Our target is a density of 3.548 g/cm³ for BN (wurtzite), within 0.007 g/cm³. We vary the pressure and calculate each setting with PET-OMAD-S in UPET 0.3.1. At present the workflow accepts just the settings 0, 4, 8 and 16 GPa.

We start at 16 GPa and get 3.650 g/cm³. The last run leaves the value too high. It is known that pressure raises the density. Accordingly, the next run takes 4 GPa, giving 3.545 g/cm³. This falls within the tolerance, which completes the search in two runs.